At which pressure does the lattice parameter c of Ge5Sn (Cm) come to 9.779 Å, within 0.005 Å? The question was answered with PBEsol calculations carried out in GPAW 26.7.0. Runs are available at 0, 0.5, 1, 1.5 and 2 GPa and at no other settings, which means the setting in question can only be one of these.

Starting at 0 GPa, the calculation gives 9.814 Å. It is known that pressure usually shortens the lattice parameters. With the current value too high, this pointed the search toward 1 GPa, and the run there gave 9.763 Å. A straight line through the last two runs reaches the target at about 0.69 GPa, so the nearest available setting, 0.5 GPa, is taken next and gives 9.788 Å. Here the search stops short of success: the target 9.779 Å lies between the results for 0.5 GPa and 1 GPa, with no setting in between, and neither result is within the tolerance. The closer one is 0.5 GPa, at 9.788 Å, and linear interpolation suggests about 0.68 GPa.